Here the task is to tune the biaxial strain in the (001) plane until the mean nearest-neighbour distance of BeIBr (Ima2) is 2.2562 Å, within 0.0005 Å. The runs are done with r2SCAN+D3(BJ) in the unnamed plane-wave code. The settings you can choose from are -3.6, -2.4, -1.2 and 0 %, and nothing in between can be run.

Starting at −1.2 %, we obtain 2.2628 Å.

At this point the result is too high, and stretching a crystal usually moves its atoms apart. The search therefore continues with −2.4 %, which yields 2.2595 Å.

The linear estimate from the last two runs is about −3.6 %. Of the available settings, −3.6 % is nearest. It gives 2.2564 Å.

The result is within the tolerance, and the search is finished after three runs.